The search concerns MnFeNi5Pd (P4/mmm) and asks which biaxial strain in the (001) plane brings its density to 9.470 g/cm³, within 0.010 g/cm³. The answer is obtained from PBEsol calculations in VASP 6.6.1. Calculations are available only at -2.25, -1.5, -0.75 and 0 %.

Starting at 0 %, the calculation gives 9.352 g/cm³.

Stretching a crystal usually lowers its density, as is known. As the value so far is too low, the search continues with -1.5 %, which produces 9.476 g/cm³.

This is within the tolerance of the target, and the search ends here.

If interpolated between the runs, a value of exactly 9.470 g/cm³ is obtained at approximately -1.427 %.